# Search over strain along [001] under uniaxial stress for a target density in ZrTiO4 (Cmmm)

The question here is at which strain along [001] under uniaxial stress the density of ZrTiO4 (Cmmm) reaches 4.870 g/cm³, within 0.005 g/cm³. We answer it with calculations using rigid-ion Morse in LAMMPS 22 Jul 2025. Calculations are available only at the following settings: -1.5, 0, +1.5 and +3 %.

We start at 0 %, which gives 4.840 g/cm³. We know that stretching a crystal usually lowers its density. With the value too low, the next run uses -1.5 % and gives 4.871 g/cm³. With 4.871 g/cm³ at -1.5 %, the target of 4.870 g/cm³ is met, after two runs.